This brief searches 11 crystals of space group Pmm2 for one whose maximum zone-centre phonon frequency without LO shift is 232 cm⁻¹, to within 20 cm⁻¹. Each candidate is calculated in turn with PET-OMat-S, using UPET.

For every candidate, the mean atomic mass is known in advance and given below.

| candidate | mean atomic mass (u) |
|---|---|
| Pd2SiGe | 78.39 |
| Cr2TlBiO6 | 61.33 |
| TaNbMo2P4 | 73.71 |
| NbNiSi2 | 51.94 |
| Al8SbAs7 | 53.88 |
| Mn2CrCo | 55.20 |
| ZnSiSbP | 61.55 |
| Ta2NbVN4 | 70.22 |
| Fe2Ni3Pt3 | 109.13 |
| Zn3Pt3As2 | 116.40 |
| Fe2Ni2PdIr3 | 114.02 |

Earlier results for crystals of space group Pmm2 show that those with a higher mean atomic mass mostly have a lower maximum zone-centre phonon frequency without LO shift. This guides the choice of candidates.

1. First in line is Cr2TlBiO6, with a calculated value of 618 cm⁻¹.
2. To bring the value down, the search moves to a higher mean atomic mass. With 116.40 u, Zn3Pt3As2 is chosen, and it gives 200 cm⁻¹.
3. A linear estimate based on the last two results points to a mean atomic mass of about 112.18 u, and Fe2Ni2PdIr3, the nearest remaining candidate at 114.02 u, yields 244 cm⁻¹.

The result is close enough to 232 cm⁻¹, so this crystal is the one the search was looking for.